### Finding the pressure that gives Ru (hcp) the right Young's modulus

To settle which pressure yields a Young's modulus of 519 GPa for Ru (hcp), within 3 GPa, a series of PET-OMAD-S calculations was run in UPET 0.3.1. Runs are available at 0, 3, 6 and 9 GPa and at no other settings.

The search begins at 0 GPa, where the result is 481 GPa. Since the opening run was already at an extreme setting and fell short, the search could only move in one direction from there. It turned next to 3 GPa, which yields 497 GPa. A linear estimate from the last two runs points to roughly 7.1 GPa, so the next run uses the nearest available setting, 6 GPa, and yields 513 GPa. The last step went the right way but not far enough, so the next run goes further, to 9 GPa. It gives 530 GPa. In the end no setting hits the mark. The neighbouring settings 6 GPa and 9 GPa give results that bracket the target of 519 GPa, yet neither falls within the tolerance. The closer of the two is 6 GPa, at 513 GPa, and a straight line between the two results would reach the target at roughly 7.1 GPa.